# A search over biaxial strain in the (0001) plane for a chosen maximum zone-centre phonon frequency without LO shift of ZrSnO3 (R3m)

The aim was to find the biaxial strain in the (0001) plane at which the maximum zone-centre phonon frequency without LO shift of ZrSnO3 (R3m) reached 580.71 cm⁻¹, within 2.00 cm⁻¹. This was done with PBE+D3(BJ)-ATM calculations in the unnamed code. Runs could be performed only at -1, -0.5, 0, +0.5 and +1 %.

The first run, at 0 %, gave 572.11 cm⁻¹. Too low a value had been obtained, and with only one run the direction was unclear. At -0.5 %, the second run gave 582.00 cm⁻¹. Since this fell within the tolerance, the search stopped after two runs. According to an interpolation between the runs, exactly 580.71 cm⁻¹ corresponded to about -0.435 %.